Tuning the uniaxial stress of La2Lu2Y2O9 (P3m1) by strain along [0001] under uniaxial stress

To find the strain along [0001] under uniaxial stress that gives La2Lu2Y2O9 (P3m1) a uniaxial stress of -1.26 GPa (within 0.30 GPa), we ran a series of r2SCAN calculations in the unnamed plane-wave code. Keep in mind that the calculations are available at -2.4, -1.2, +1.2 and +2.4 % and at no other settings.

At +2.4 %, the result is 2.86 GPa. The current value is too high, and more stretching needs more tensile stress. This points to +1.2 % as the next setting. The run gives 1.44 GPa. A linear estimate from the last two runs puts the target near -1.1 %. We run at -1.2 %, the closest available setting, and get -1.36 GPa. That result is close enough to the target, and the search ends.